Among 13 crystals that contain tantalum, one is sought whose density of states near the Fermi level lies within 0.02 states/eV per atom of 0.52 states/eV per atom. Candidates are calculated one after the other, using revTPSS in VASP 6.6.1. PBE was used for the preceding structure relaxation. Each candidate is listed below with its mean atomic mass, which is already known.

| candidate | mean atomic mass (u) |
|---|---|
| Ta3NbC4 (Cmmm) | 85.5 |
| TaPb2BiO6 (P4/mmm) | 90.0 |
| Zr2TaNbSi4 (Pmmm) | 71.1 |
| Ba2TaMnO6 (P4/mmm) | 60.7 |
| Ba2TaSnO6 (P4/mmm) | 67.0 |
| TaAl3 (I4/mmm) | 65.5 |
| TaGe (P6_3/mmc) | 126.8 |
| TaSiC2 (R3m) | 58.3 |
| TaMo2 (Fmmm) | 124.3 |
| ScTaN2 (P6_3/mmc) | 63.5 |
| Ba2TaFeO6 (P4/mmm) | 60.7 |
| TaO2 (rutile) | 71.0 |
| TaNi3 (I4/mmm) | 89.3 |

Within crystals that contain tantalum, the density of states near the Fermi level is mostly higher where the mean atomic mass is higher. Earlier results show this trend. It guides which candidate comes next.

1. The first candidate is ScTaN2. Its density of states near the Fermi level comes out at 0.02 states/eV per atom.
2. The value falls short. Moving to a higher mean atomic mass, the next candidate is TaMo2 (124.3 u). It gives 0.53 states/eV per atom.

The search ends with this crystal, after two runs. Its result is within the tolerance.